# Screening crystals of four elements by maximum zone-centre phonon frequency without LO shift

The question: which of 15 crystals of four elements has a maximum zone-centre phonon frequency without LO shift of 202 cm⁻¹, within 20 cm⁻¹? We calculate the maximum zone-centre phonon frequency without LO shift with SevenNet-l3i5 in SevenNet, one candidate at a time.

For reference, these are the mean nearest-neighbour distances of the candidates from earlier calculations.

| candidate | structure | mean nearest-neighbour distance (Å) |
|---|---|---|
| NiPt3Si3Ge | Pm | 2.4058 |
| Pb8Te3Se3S2 | Pmm2 | 2.9937 |
| ScGaCuO4 | R3m | 1.9887 |
| Ba2Sc2As2C | P-6m2 | 2.7307 |
| La2TiGaS6 | Fm-3m | 2.5637 |
| Sn2Pb4P2O13 | Imm2 | 1.9389 |
| NaSr2AuO4 | P4/mmm | 2.2301 |
| RbKCd2F6 | Fm-3m | 2.4286 |
| CuAg2PdSn2 | Immm | 2.7934 |
| Gd2TiAlO6 | P4/mmm | 2.0428 |
| AlGaCu2O4 | C2/m | 1.8963 |
| La2ScGaO6 | P4/mmm | 2.1299 |
| CaFe2PbO6 | P4/mmm | 2.0909 |
| NaZr2BiO6 | P4/mmm | 2.2384 |
| Cu2HgSnSe4 | I-4 | 2.4910 |

The choice is guided by earlier results for crystals of four elements, in which those with a larger mean nearest-neighbour distance mostly have a lower maximum zone-centre phonon frequency without LO shift.

We begin with AlGaCu2O4, which gives 722 cm⁻¹. Above the target, so we choose Ba2Sc2As2C, whose mean nearest-neighbour distance of 2.7307 Å is larger, and obtain 460 cm⁻¹. The value is too high. Going to a larger mean nearest-neighbour distance, the next candidate is Pb8Te3Se3S2 at 2.9937 Å, giving 201 cm⁻¹. This is the crystal we were looking for, found after three runs.